Finding the share of Ge replaced by C that gives Si3Ge3N8 (Pm) a target lattice parameter b

To find the share of Ge replaced by C at which Si3Ge3N8 (Pm) has a lattice parameter b of 2.9954 Å (within 0.0100 Å), I ran a series of r2SCAN calculations in GPAW. Please keep in mind that only 0, 33.3, 66.7 and 100 % can be computed. Intermediate settings are not accessible.

At 66.7 %, the calculation gives 2.8054 Å.

This falls short of the target. To find out which direction raises it, a second run at 100 % was made, giving 2.7160 Å.

This took the value further from the target. A run on the other side, at 33.3 %, gave 2.9148 Å.

Linearly, the target would be reached at about 6 %. The nearest setting available is 0 %, and it yields 3.0000 Å.

That is close enough to the target of 2.9954 Å, and the search concludes after four runs.

All of the runs discussed so far are collected in the following table, in the sequence in which they were performed.

| share replaced (%) | b (Å) |
|---|---|
| 66.7 | 2.8054 |
| 100 | 2.7160 |
| 33.3 | 2.9148 |
| 0 | 3.0000 |